Target: a maximum zone-centre phonon frequency without LO shift of 296.1 cm⁻¹ for PbClF (P4/nmm), within 1.0 cm⁻¹. The pressure is varied, and each run is calculated with PBEsol in Quantum ESPRESSO. Calculations are available only at 0, 2, 4 and 6 GPa.

The first run, at 6 GPa, gives 313.7 cm⁻¹. With the value of the first run too high at the extreme setting, the search can proceed in one direction only. It continues with 4 GPa, giving 304.9 cm⁻¹. The last two runs, joined by a straight line, point to about 2.0 GPa. The nearest setting, 2 GPa, gives 296.0 cm⁻¹. This is within tolerance of the target, 296.1 cm⁻¹, and the search ends after three runs.